**Ta3NbO10 (Cm): band gap controlled by biaxial strain in the (001) plane**

Calculations with G0W0@r2SCAN, carried out in VASP, are used to find the biaxial strain in the (001) plane that brings the band gap of Ta3NbO10 (Cm) to 3.5 eV, within 0.1 eV. Structural relaxation preceded these calculations and was done with HSE06. Of all possible settings, only -1.6, -0.8, 0, +0.8 and +1.6 % are covered by calculations.

The first run, at 0 %, gives 3.3 eV. This is too low. A single run does not show which way to go, so a second run is made at +0.8 %. It gives 3.2 eV.

A straight line through the last two runs reaches the target at about -1.60 %. The nearest available setting is -1.6 %, which gives 3.8 eV. Since the results at -1.6 % and 0 % lie on either side of the target, -0.8 % is tried next, giving 3.5 eV. With that, the result lies within the tolerance, and the search stops after four runs.